At what biaxial strain in the (100) plane does the in-plane stress of HfTi3N4 (C2/m) reach 9.222 GPa, within 1.000 GPa? Calculations with PBEsol in VASP answer this. Only -2.4, -1.2, +1.2 and +2.4 % are open to calculation.

The first setting tried is +1.2 %. It yields 6.348 GPa.

Current value: too low. Because more stretching needs more tensile stress, we move to +2.4 %. Result: 12.139 GPa.

+1.2 % and +2.4 % are neighbours, and the target of 9.222 GPa falls between their results. Neither is close enough. The better of the two is +1.2 %, at 6.348 GPa. Between them, a straight line crosses 9.222 GPa at about +1.8 %.